For LaFeBi2O6 (R3), the density is to be brought to 8.949 g/cm³ within 0.070 g/cm³ by choosing the pressure. Runs use r2SCAN in VASP. Calculations are limited to 0, 5, 10, 15 and 20 GPa.

The first run, at 0 GPa, gives 7.868 g/cm³. So far the result is too low. It is known that pressure raises the density. The search therefore moves to 5 GPa, which gives 8.315 g/cm³. A straight line through the two latest points meets the target at roughly 12.1 GPa. Next is 10 GPa, the nearest available, giving 8.670 g/cm³. Drawing a straight line through the last two results puts the target near 13.9 GPa. At 15 GPa, the nearest available, the value is 8.966 g/cm³. That meets the target of 8.949 g/cm³ within the tolerance, so no further runs are needed.